Search for the biaxial strain in the (111) plane that gives BAs (zinc blende) a target density

The biaxial strain in the (111) plane is to be found at which BAs (zinc blende) has a density of 5.02 g/cm³, within 0.01 g/cm³. Calculations are done with optB88-vdW in CP2K 2026.2. Calculations are possible at -1.6, -0.8, 0, +0.8 and +1.6 % and at no other setting.

At 0 %, the first result is 5.08 g/cm³. The value so far is too high. Since stretching a crystal usually lowers its density, +1.6 % was run next. It gave 4.94 g/cm³. The last two runs, joined by a straight line, point to about +0.69 %. At +0.8 %, the nearest available, 5.01 g/cm³ is obtained. This is close enough to the target. The search was completed in three runs.